Setting the maximum atomic spin moment of Mn2Bi2Se2O3 (I4/mmm) by strain along [100] under uniaxial stress

We want the strain along [100] under uniaxial stress at which Mn2Bi2Se2O3 (I4/mmm) has a maximum atomic spin moment of 3.519 μB, give or take 0.005 μB. I used PBE in the unnamed plane-wave code to find it. Any run would have to use one of 0, +1, +2 and +3 %.

At +1 %, the first result is 3.507 μB.

The value is below the target. With a single run the direction is unclear, so I tried +3 %. That gives 3.562 μB.

The results at +1 % and +3 % bracket the target. The next run was at +2 %, in between, and gives 3.534 μB.

Between the neighbouring settings +1 % and +2 %, the result passes through 3.519 μB. Neither of them lands within the tolerance, though. +1 % comes closest, with 3.507 μB. If the result changed linearly between them, the target would sit at roughly +1.4 %.

I have put every run in the table below, in order.

| strain (%) | max. spin moment of an atom (μB) |
|---|---|
| 1 | 3.507 |
| 3 | 3.562 |
| 2 | 3.534 |